Screening crystals that contain tin for a wanted value of the degree of spin polarisation near the Fermi level

This experiment searches 12 crystals that contain tin for a degree of spin polarisation near the Fermi level of 73 %, allowing 3 % either way. Each candidate is calculated separately with r2SCAN, using VASP.

For every candidate, the mean atomic mass is known in advance:

```
candidate          mean atomic mass (u)
CuSnO3 (R-3)                       46.1
Co3SnC (Pm-3m)                     61.5
Sr2RuSnO6 (Fm-3m)                  49.1
TaCo2Sn (Heusler)                 104.4
MnRu2Sn (Heusler)                  93.9
InCuSn2O6 (Amm2)                   51.2
Ba2RuSnO6 (Fm-3m)                  59.0
MnNiRhSn (F-43m)                   83.8
Co2Sn (P6_3/mmc)                   78.9
MnCuAgSnSe4 (I-4)                  82.6
InNi3Au3Sn (Pmm2)                 125.1
MnCoSn4 (I422)                     98.1
```

In earlier results for crystals that contain tin, those with a higher mean atomic mass mostly had a lower degree of spin polarisation near the Fermi level. This trend is used to decide which candidate to try next. The first run is for Ba2RuSnO6 and gives 92 %. The result lies above the target, which points to a higher mean atomic mass. The next candidate is Co2Sn, with 78.9 u, and it gives 77 %. Joining the last two results by a straight line gives a mean atomic mass of roughly 84.2 u for the target. The nearest candidate left is MnNiRhSn (83.8 u), and it gives 46 %. Assuming a linear relation through the last two results, the target corresponds to a mean atomic mass of about 79.5 u. The remaining candidate closest to this is MnCuAgSnSe4, with a mean atomic mass of 82.6 u, and it yields 72 %. The result matches the target of 73 % within the tolerance, and this crystal is the one sought. The search ends after four runs.